A formation energy of -0.749 eV/atom, within 0.030 eV/atom, is targeted for TiCdNi (P-62m) by varying the share of Cd replaced by Si. All runs were made in Quantum ESPRESSO 7.5 with PBEsol. Only a fixed set of settings can be used for the runs, namely 0, 33.3, 66.7 and 100 %.

At 0 %, a value of -0.105 eV/atom is obtained.

The first run was made at an extreme of the available settings, and its result was too high. Only settings on one side therefore remain, so 66.7 % was tried next. This gave -0.528 eV/atom.

The last step went the right way but not far enough, so 100 % is tried next. It gives -0.749 eV/atom.

With this, the tolerance is satisfied and the search was stopped.